Problem: find the biaxial strain in its plane for which the maximum zone-centre phonon frequency without LO shift of Ga2SeS (single layer) is 334 cm⁻¹, within 1 cm⁻¹. Method: calculations with PET-OMat-S, carried out in UPET 0.3.1. Calculations can only be carried out at the following settings: -2, -1, 0, +1 and +2 %.

A first run is made at -1 %, and it gives 327 cm⁻¹. Too low so far. To learn which way the value moves, we make a second run at 0 %, which gives 321 cm⁻¹.

A straight line through the last two runs reaches the target at about -2.2 %. The nearest available setting is -2 %, which gives 334 cm⁻¹. Since this value lies within the tolerance, no further run is needed.